At which share of As replaced by Sb does the lattice parameter a of Be2SiSnAs4 (I-4) reach 5.9233 Å, within 0.0200 Å? To answer this, calculations with PBEsol in VASP are run at several settings. The settings available for the runs are limited to 0, 25, 50, 75 and 100 %.

The first run, at 50 %, gives 5.6894 Å. The value so far lies below the target. Since one run cannot show the direction to go, we try 75 % next and obtain 5.8025 Å. The previous step moved toward the target without reaching it. We therefore continue to 100 %, where the result is 5.9138 Å. With this result inside the tolerance, the search stops, having taken three runs in total.

For reference, every run discussed so far is collected in the following table, in the order in which it was carried out.

```
share replaced (%),a (Å)
50,5.6894
75,5.8025
100,5.9138
```